## Matching a target formation energy among crystals that contain gallium

The aim is to find, among 12 crystals that contain gallium, one with a formation energy of −0.42 eV/atom, give or take 0.04 eV/atom. Candidates are calculated one by one with PET-OMAD-S in UPET. Earlier calculations already give the mean nearest-neighbour distance of each candidate:

```json
[
  {"candidate": "Al5GaInAs6P", "structure": "Cm", "mean nearest-neighbour distance (Å)": 2.44},
  {"candidate": "GaInP2", "structure": "Cm", "mean nearest-neighbour distance (Å)": 2.40},
  {"candidate": "Al2GaInSb4", "structure": "P-42m", "mean nearest-neighbour distance (Å)": 2.68},
  {"candidate": "Al2Ga2Sb3As", "structure": "R3m", "mean nearest-neighbour distance (Å)": 2.58},
  {"candidate": "Y2AlGa2N5", "structure": "I-4m2", "mean nearest-neighbour distance (Å)": 2.02},
  {"candidate": "Al3GaInAs5", "structure": "Imm2", "mean nearest-neighbour distance (Å)": 2.48},
  {"candidate": "AlGa2BP4", "structure": "P3m1", "mean nearest-neighbour distance (Å)": 2.21},
  {"candidate": "Sc3GaB2N6", "structure": "Cm", "mean nearest-neighbour distance (Å)": 1.76},
  {"candidate": "AlGaAsN", "structure": "Pmm2", "mean nearest-neighbour distance (Å)": 2.10},
  {"candidate": "Ti6GaSiB", "structure": "P-6", "mean nearest-neighbour distance (Å)": 2.48},
  {"candidate": "Ga3In2AuBi6", "structure": "P3m1", "mean nearest-neighbour distance (Å)": 2.77},
  {"candidate": "Ga13Ge2", "structure": "R-3m", "mean nearest-neighbour distance (Å)": 2.43}
]
```

Previous results for crystals that contain gallium point to a simple pattern. Where the mean nearest-neighbour distance is larger, the formation energy is mostly higher as well, and the search follows that.

The search opens with Sc3GaB2N6, and the result is −1.05 eV/atom.

That is too low, so a crystal with a larger mean nearest-neighbour distance is next: AlGa2BP4, whose mean nearest-neighbour distance is 2.21 Å. It gives −0.25 eV/atom.

Using a linear estimate, a mean nearest-neighbour distance of about 2.11 Å should hit the target. The best match left is AlGaAsN, with 2.10 Å, and its result is −0.39 eV/atom.

That is a match, which ends the search after three runs.